With PBEsol in the unnamed plane-wave code, 10 crystals of space group I4_1/amd are calculated one at a time until a density within 0.40 g/cm³ of 6.08 g/cm³ is found. Already available for all candidates is the mean atomic mass, tabulated below.

| candidate | mean atomic mass (u) |
|---|---|
| HfSiO4 | 45.1 |
| K | 39.1 |
| Rb | 85.5 |
| Si | 28.1 |
| Zn | 65.4 |
| Tl | 204.4 |
| Se | 79.0 |
| TiAl2 | 33.9 |
| ScAlN2 | 25.0 |
| Hf | 178.5 |

Earlier results for crystals of space group I4_1/amd show that those with a higher mean atomic mass mostly have a higher density. This guides the choice of candidates.

1. The search starts with Si, which gives 3.11 g/cm³.
2. This is too low, so a crystal with a higher mean atomic mass is taken next: Se, with 79.0 u. It gives 6.09 g/cm³.

This is the crystal that was sought, and the search ends.